Calculations with SevenNet-l3i5 in SevenNet are used to establish the pressure that gives Ni3P2O8 (P2_1/c) a mean nearest-neighbour distance of 1.652 Å, to within 0.001 Å. Runs are limited to the following settings: 0, 3, 6 and 9 GPa.

Starting at 0 GPa, the calculation yields 1.671 Å. A value that is too high has been obtained up to this point. Given that pressure usually brings the atoms closer together, the next run is made at 6 GPa. The result is 1.657 Å. On a straight line through the last two results the target lies near 8.1 GPa. This is approximated by 9 GPa, which gives 1.652 Å. The target of 1.652 Å is thus reached within the tolerance, and the search ends here.